To find the share of Ga replaced by Al at which Ga2O3 (C2/m) has a mean nearest-neighbour distance of 1.813 Å (within 0.003 Å), calculations were run with PBE using VASP. The settings covered by the runs are 0, 25, 50, 75 and 100 %. No other settings can be checked with this data.

At 50 %, the first calculation gives 1.820 Å.
Since the value is too high and the direction is not yet known, a second run is made at 0 %. The result is 1.890 Å.
That moved away from the target. The search therefore turns to 100 %, on the other side, which gives 1.803 Å.
The results at 50 % and 100 % enclose the target. The run at 75 %, between them, gives 1.812 Å.
Since this falls within the tolerance, the search is complete.